The aim is the biaxial strain in the (0001) plane giving LuGa2InO6 (R3) a strain normal to the plane of 1.391 %, within 0.100 %, found by PET-MAD-S 1.6 calculations in UPET 0.3.1. Values exist only at -1.6, -0.8, +0.8 and +1.6 %, with no intermediate settings.

Initially, at +0.8 %, the value is -0.671 %. With the current value too low, the search moves to -1.6 %, because a crystal that is stretched in a plane usually gets thinner across it. This setting gives 1.345 %. This is within the tolerance of the target, and the search ends.